For HgTe (zinc blende), the share of Hg replaced by Mg required for a band gap of 1.1 eV within 0.2 eV is located by successive r2SCAN runs in the unnamed plane-wave code. Calculations are available only at the following settings: 0, 25, 50, 75 and 100 %.

Starting at 0 %, the calculation returns 0.0 eV.

An extreme setting was tried first. Its result was too low, which leaves only the settings on one side of it. Of these, 50 % is run next and gives 1.0 eV.

As this is within tolerance of the target value, no further runs are needed.